This section records a search for the biaxial strain in the (0001) plane at which the mean nearest-neighbour distance of Ti6Si2B (P-62m) equals 2.488 Å to within 0.001 Å. All runs used r2SCAN in the unnamed plane-wave code. Only the settings -0.8, 0, +0.8 and +1.6 % are open to calculation here.

A first calculation at 0 % gives 2.496 Å.

So far the value is too high. Since stretching a crystal usually moves its atoms apart, I moved to -0.8 %, which gives 2.488 Å. With 2.488 Å at -0.8 %, the target is met after two runs.